**Screening zirconium-doped crystals for a desired gap between filled and empty levels**

Calculations with PBEsol in VASP are made for one candidate after another, to find which of 10 zirconium-doped crystals has a gap between filled and empty levels of 2.2 eV within 0.1 eV. Earlier calculations give the distance to the site's neighbours of each candidate, listed below.

| candidate | crystal structure | defect | mean distance to neighbours (Å) |
|---|---|---|---|
| SnSiO4 | Cmmm | Zr-doped, +2% biaxial strain in the (001) plane, cell of 24 atoms | 2.069 |
| Sc2AlIn3N6 | P3m1 | Zr-doped, cell of 36 atoms | 2.230 |
| LaTiNO2 | I2_12_12_1 | Zr-doped, cell of 30 atoms | 2.159 |
| Sc5GaN6 | C2/m | Zr-doped, cell of 36 atoms | 2.213 |
| Sr2HfTiO6 | I4/m | Zr-doped, cell of 40 atoms | 2.074 |
| Na2TaNbO6 | R3 | Zr-doped, cell of 40 atoms | 2.090 |
| Y3InN4 | R-3m | Zr-doped, cell of 32 atoms | 2.290 |
| KLiNb2O6 | C2 | Zr-doped, cell of 30 atoms | 2.076 |
| Ba2HfTiO6 | Amm2 | Zr-doped, cell of 40 atoms | 2.078 |
| LaAlO3 | Imma | Zr-doped, cell of 40 atoms | 2.614 |

Previous calculations on zirconium-doped crystals show a tendency for the gap between filled and empty levels to be smaller when the distance to the site's neighbours is larger, and this informs the selection.

The first candidate is Zr-doped Sc5GaN6, whose gap between filled and empty levels comes out as 0.0 eV. As the value is below the target, Zr-doped SnSiO4 is tried next, having a smaller distance to the site's neighbours (2.069 Å). It yields 2.2 eV. This matches the target of 2.2 eV within the tolerance, so the search is complete.